A crystal with a band gap of 4.040 eV within 0.090 eV is sought among 13 crystals that contain silicon. The calculations, performed one candidate at a time, employ AM05 in Quantum ESPRESSO. All calculations were performed on structures previously relaxed at the PBEsol level.

For every candidate, the mean atomic mass is available beforehand and is summarized in the table.

```
candidate           mean atomic mass (u)
ZrVSi4 (P2/c)                      42.42
SiGe (zinc blende)                 50.36
Mg2HfSiAs4 (I-4)                   69.36
Si3N4 (I-43d)                      20.04
MgSiSb2 (I-42d)                    73.98
Si2Ge (I-4m2)                      42.93
Zn2SiSnO6 (R3)                     37.35
Co2Pt2SiSn3 (Pm)                  111.53
ZrHf2SiO8 (Pmm2)                   50.36
NiPdPt2Si4 (Pm)                    83.45
NiPd2PtSi4 (Pm)                    72.37
SiGeSn2O8 (P3m1)                   38.84
TaPtSi2 (Pmn2_1)                  108.05
```

For crystals that contain silicon, prior data suggest that the mean atomic mass and the band gap move in opposite directions: a higher mean atomic mass mostly coincides with a smaller band gap. This relation is used to guide the search. Calculation of the band gap of Co2Pt2SiSn3, the first candidate, gives 0.000 eV. With the result too low, Si3N4 is selected for its lower mean atomic mass (20.04 u). Its calculated value is 3.988 eV. Accordingly, this is the crystal in question, and the search ends here.